Among 11 crystals of space group P2/m, we search for one whose volume per atom is 16.226 Å³ within 0.400 Å³. The candidates are calculated one by one with PBE, using VASP.

For every candidate we already know the mean atomic mass, as listed below.

```
candidate,mean atomic mass (u)
ZnGaHgSb2,115.84
FeCoSn2,88.05
TiNb2RuO8,38.56
CaAl2C2,23.61
NbVO5,31.98
MnCoSb4,100.15
Hf2TaNbC4,84.86
MnFe2PdAs8,72.70
TiTaC2,63.21
Li6LaYSb4,63.04
Li6BrF5,18.04
```

In crystals of space group P2/m, as earlier results show, the volume per atom is mostly larger when the mean atomic mass is higher. This served as our guide in the search. For CaAl2C2, the first candidate, the calculated volume per atom is 14.798 Å³. Too low, so we move to a higher mean atomic mass. The candidate NbVO5 has 31.98 u and gives 16.116 Å³. This is the crystal we were looking for, so the search ends here.